Setting the work function of CdO (single layer) by adjustment of biaxial strain in its plane

For CdO (single layer), the biaxial strain in its plane is varied until the calculated work function equals 4.22 eV within 0.04 eV. All runs use LDA in GPAW 26.7.0. Calculations are available only at the following settings: -2.4, -1.2, +1.2 and +2.4 %.

The first run, at −1.2 %, gives 4.29 eV. This is above the target. As a single run does not show in which direction to move, a second run is made at −2.4 %. It gives 4.10 eV. The search ends without a setting that satisfies the tolerance. Between the adjacent settings −2.4 % and −1.2 % the result crosses 4.22 eV, but neither value is close enough. Of the two, −1.2 % comes closest with 4.29 eV. Interpolating linearly, the target would be reached at about −1.6 %.